Lattice parameter a of PdPt3Se8 (R-3) as a function of share of Se replaced by Te

The aim is to find the share of Se replaced by Te at which PdPt3Se8 (R-3) has a lattice parameter a of 9.18 Å, within 0.03 Å. Method: PBEsol in VASP. The search is limited to 0, 37.5, 62.5, 87.5 and 100 %, as runs at other settings are not possible.

At 100 % the result is 9.34 Å.

Starting at the extreme setting left a value that is too high. Every remaining setting lies on one side. The next run uses 87.5 % and gives 9.27 Å.

A straight line through the last two runs reaches the target at about 71 %. The nearest available setting is 62.5 %, which gives 9.18 Å.

That result is close enough to 9.18 Å. The search stops after three runs.